For GaAlN2 (P3m1), the biaxial strain in the (0001) plane is sought at which the density comes to 4.420 g/cm³, with a tolerance of 0.020 g/cm³. Each run uses PET-OMat-S as implemented in UPET. The available runs are restricted to the settings -3, -1.5, 0, +1.5 and +3 %.

The initial run is made at +1.5 % and gives 4.525 g/cm³. As the current value is too high and stretching a crystal usually lowers its density, the search moves to +3 %. The result there is 4.426 g/cm³. With this result the target of 4.420 g/cm³ is met within the tolerance, and the search ends.